### Dependence of the density of SnPbP2 (P3m1) on share of Sn replaced by Ge

Using LDA in CP2K 2026.2, we search for the share of Sn replaced by Ge at which SnPbP2 (P3m1) has a density of 5.431 g/cm³, to within 0.006 g/cm³. Calculations are available only at 0, 33.3, 66.7 and 100 %.

The calculation at 0 %, the starting point, gives 5.553 g/cm³. Because the first run, at the end of the range, produced a value above the target, the search continued on the only side left. The run at 33.3 % gave 5.521 g/cm³.

The last step went the right way, yet not far enough. A further run at 66.7 % gives 5.483 g/cm³. The change went the right way but fell short. Continuing to 100 % gives 5.430 g/cm³. With this, the search for 5.431 g/cm³ is complete after four runs.